This search looks for the share of Pt replaced by Pd at which the volume per atom of Pt2SiGe (Pmn2_1) equals 15.469 Å³, with a tolerance of 0.020 Å³. The calculations are done with PBEsol in the unnamed code. No setting other than 0, 25, 50, 75 and 100 % is available for a run.

A first calculation at 75 % yields 15.267 Å³.

The value is below the target, but the direction of change is not yet known. At 25 %, a second run gives 15.461 Å³.

With the target at 15.469 Å³, the result falls within the tolerance. The search therefore stops.